The question considered is which of 12 crystals that contain rubidium reaches a shear modulus of 22.48 GPa, with a tolerance of 0.80 GPa. The shear modulus is computed candidate by candidate, with PBEsol in VASP. The table below lists, for each candidate, the formation energy obtained in earlier calculations.

```json
[
  {"candidate": "RbLiSe", "structure": "P4/nmm", "formation energy (eV/atom)": -1.20},
  {"candidate": "CsRbHfI6", "structure": "F-43m", "formation energy (eV/atom)": -1.43},
  {"candidate": "CsRbBr2", "structure": "P4/mmm", "formation energy (eV/atom)": -1.86},
  {"candidate": "Rb2MgC2O6", "structure": "R-3m", "formation energy (eV/atom)": -1.96},
  {"candidate": "Rb4MoS4", "structure": "P-43m", "formation energy (eV/atom)": -0.86},
  {"candidate": "Rb3NaF4", "structure": "Pm-3m", "formation energy (eV/atom)": -2.60},
  {"candidate": "Rb4ZnP2", "structure": "R-3m", "formation energy (eV/atom)": -0.35},
  {"candidate": "Rb3BrCl2", "structure": "P-3m1", "formation energy (eV/atom)": -1.94},
  {"candidate": "Rb2KTaNb2O9", "structure": "P3m1", "formation energy (eV/atom)": -2.63},
  {"candidate": "Rb3Sb", "structure": "P6_3/mmc", "formation energy (eV/atom)": -0.37},
  {"candidate": "Rb2MgF4", "structure": "I4/mmm", "formation energy (eV/atom)": -3.13},
  {"candidate": "Rb4Br3Cl", "structure": "Im-3m", "formation energy (eV/atom)": -1.85}
]
```

In earlier results for crystals that contain rubidium, the shear modulus was mostly lower when the formation energy was higher. This tendency is used to select among the candidates. The first candidate is Rb3NaF4, with a shear modulus of 16.10 GPa. Since the result is below target, Rb2MgF4 is chosen for its lower formation energy of -3.13 eV/atom. It gives 22.76 GPa. As the result falls within the tolerance, this crystal is the one the search was for.